The mean nearest-neighbour distance of ZrHf3O8 (P-42m) is to be brought to 2.0539 Å, within 0.0007 Å, by choice of the strain along [001] under uniaxial stress. Runs at several settings are calculated with PBE in CP2K. The runs are restricted to -2, -1, 0, +1 and +2 %.

A first run at −1 % gives 2.0562 Å. The result is too high, and the direction cannot be told from a single run. At −2 %, 2.0593 Å is then found.

Linear estimation from the last two runs points to about −0.3 %, so 0 % is used as the nearest setting. This yields 2.0526 Å. The target of 2.0539 Å could not be met within the tolerance. It lies between the results for −1 % and 0 %, two neighbouring settings, of which 0 % comes closer with 2.0526 Å. Interpolating linearly between the two results, 2.0539 Å is reached at about −0.4 %.